For MgZnCdO3 (Cm), the pressure is adjusted until the calculated mean nearest-neighbour distance lies within 0.003 Å of 1.966 Å. All runs use PBEsol in VASP 6.6.1. Only the settings 0, 4, 8 and 12 GPa can be computed.

The search begins at 0 GPa, where the value obtained is 2.006 Å.

The setting 8 GPa is chosen next, since the value so far is too high and pressure usually brings the atoms closer together. The calculation at 8 GPa gives 1.967 Å.

At 8 GPa, with 1.967 Å, the target of 1.966 Å is met after two runs.